Which of 10 crystals that contain nitrogen has a mean nearest-neighbour distance of 2.06 Å, within 0.02 Å? To find out, the mean nearest-neighbour distance is calculated with PBEsol in CP2K 2026.2, one candidate at a time.

The mean atomic masses of all candidates are known from the start:

```
candidate,structure,mean atomic mass (u)
TiN,rock salt,30.9
LuInN2,P4/mmm,79.5
SiC2N4,Pm,15.4
TiWN2,P4/mmm,64.9
Zr3HfN4,P-6m2,63.5
Ti2N2O,Cmc2_1,27.9
ZnSnN2,P3m1,53.0
V4CN3,Cmmm,32.2
ZrHf2CN2,I4/mmm,81.4
Al2Ga2PN3,Pm,33.3
```

Among crystals that contain nitrogen, a higher mean atomic mass has mostly gone with a larger mean nearest-neighbour distance in earlier results, and the search uses this to pick candidates.

For Al2Ga2PN3, the first candidate, the result is 1.97 Å. Since the result is too low, the search turns to ZnSnN2, whose mean atomic mass is higher at 53.0 u. Its result is 2.06 Å. This crystal meets the target, and the search stops here.